I want to find the share of Ga replaced by Al at which GaInAsP (I2_12_12_1) has a lattice parameter b of 5.757 Å, within 0.001 Å. For this I use PBEsol in VASP. The runs I have available cover 0, 25, 50, 75 and 100 % and nothing in between.

Starting at 75 %, I find 5.768 Å. That is too high, and a single run does not tell me which way to go, so I try 100 % next. This gives 5.774 Å. The linear estimate from the last two runs is about 29 %. The nearest setting I can use is 25 %, and there I obtain 5.757 Å. That is within the tolerance, so I stop here.

I collect every run from the steps above in the following table, in the order in which they were made.

```
share replaced (%)	b (Å)
75	5.768
100	5.774
25	5.757
```